# The pressure at which Mg3BiAs (Cmme) reaches a given volume per atom

This part of the data set asks at which pressure the volume per atom of Mg3BiAs (Cmme) reaches 26.5 Å³, within 0.1 Å³. The answer comes from calculations with PBE in VASP. The settings covered by the runs are 0, 1, 2 and 4 GPa. No other settings can be checked with this data.

At 4 GPa, the first calculation gives 24.5 Å³. At this point the value is too low. The search continues on the side given by the fact that pressure lowers the volume per atom, which leads to 1 GPa and a result of 26.6 Å³. This meets the target of 26.5 Å³ within the tolerance. The search took two runs in total.